This report covers a search among 9 crystals that contain bismuth for a band gap of 0.20 eV within 0.02 eV. Each candidate is calculated separately with rev-vdW-DF2 in VASP.

The formation energy of each candidate is known from earlier calculations and is listed below.

| candidate | structure | formation energy (eV/atom) |
|---|---|---|
| SiBiI | P3m1 | 0.108 |
| Ga2BiBr | R3m | -0.217 |
| NbSn2BiO6 | R3 | -1.847 |
| SnBiSbTe4 | P2_1/m | -0.214 |
| GaGe2BiS5 | P3m1 | -0.438 |
| MnBiTe3 | C2/m | -0.089 |
| Ge2Bi2Te5 | R3m | -0.146 |
| Bi6Te7Se2 | C2/m | -0.249 |
| BiSbSeS2 | R3m | -0.395 |

Earlier results for crystals that contain bismuth show that those with a higher formation energy mostly have a smaller band gap. This guides the choice of candidates.

1. First candidate: Bi6Te7Se2. Calculated band gap: 0.31 eV.
2. This is too high, so a crystal with a higher formation energy is next: MnBiTe3, with -0.089 eV/atom. It gives 0.00 eV.
3. The last two results, joined by a straight line, point to a formation energy of roughly -0.192 eV/atom. Next: SnBiSbTe4 (-0.214 eV/atom), result 0.21 eV.

This is the crystal that was looked for, and the search ends.